Which of 9 crystals of two elements has a volume per atom of 13.1 Å³, within 0.7 Å³? We calculate the volume per atom for one candidate at a time, with PBE in VASP.

The table gives the known mean atomic mass of each candidate.

```
candidate,mean atomic mass (u)
OsH3 (Cu3Au type),48.3
Ge3P5 (Pm-3m),46.6
Li3B2 (P6/mmm),8.5
B3C2 (P-6m2),11.3
Sb3Br (Fm-3m),111.3
Li3Ge2 (P-3m1),33.2
LaP (rock salt),84.9
CrGa4 (Im-3m),66.2
B4N3 (P-62m),12.2
```

For crystals of two elements, earlier results link the two properties: when the mean atomic mass is higher, the volume per atom is mostly larger. We choose candidates with this in mind.

1. The search begins with Ge3P5, at a volume per atom of 17.0 Å³.
2. Above the target. Next comes Li3Ge2, with a lower mean atomic mass of 33.2 u. It gives 20.0 Å³.
3. The result for Li3Ge2 moves away from the target. This goes against the rule of thumb. So the mean atomic mass is not all that counts. The search goes on. We need a lower value, so we move to a lower mean atomic mass. Li3B2 has 8.5 u and gives 13.5 Å³.

This is within the tolerance of the target, and the search stops after three runs.